For Ti2MnSnO6 (R3), we look for the biaxial strain in the (0001) plane at which the volume per atom comes to 12.365 Å³, allowing 0.008 Å³ either way. We use SevenNet-0 in SevenNet for each calculation. For this question, the runs are limited to 0, +0.5, +1 and +1.5 %. Other settings cannot be computed here.

The first run, at +1 %, gives 12.304 Å³. The value so far is too low. Since stretching a crystal usually gives it more volume, the next run uses +1.5 %, and it gives 12.362 Å³. This result is within the tolerance, and we are done after two runs.